The question is which of 14 crystals that contain indium reaches a band gap of 1.7 eV within 0.1 eV. Calculations with WC in ABINIT address one candidate at a time. The calculations use structures relaxed earlier with PBEsol.

The mean atomic mass of each candidate is already known:

| candidate | mean atomic mass (u) |
|---|---|
| InN (zinc blende) | 64.41 |
| ScZr2InN4 (Cmmm) | 49.78 |
| Y2ScInN4 (P4mm) | 49.20 |
| NaInW2O8 (P2) | 52.79 |
| AlInO3 (R3m) | 37.96 |
| LiIn2Pt (Heusler) | 107.92 |
| YZr2InN4 (Cmmm) | 55.28 |
| InCuW2O8 (P2) | 56.17 |
| Al2GaInN4 (P-42m) | 36.82 |
| ScAlInN3 (Cm) | 38.13 |
| In2SbP (R3m) | 95.59 |
| ScAlInN3 (P4mm) | 38.13 |
| AlInO3 (P6_3/mmc) | 37.96 |
| AlGaIn2O6 (R3) | 42.23 |

The choice relies on earlier results for crystals that contain indium: where the mean atomic mass is higher, the band gap is mostly smaller.

First candidate: ScZr2InN4. Its band gap is 0.0 eV.

The value is too low. Al2GaInN4, with a lower mean atomic mass of 36.82 u, comes next and gives 1.9 eV.

A candidate with a higher mean atomic mass should bring the value down. The next one is ScAlInN3 (Cm), whose mean atomic mass is 38.13 u, and it gives 1.7 eV.

This crystal is the one sought. Search complete.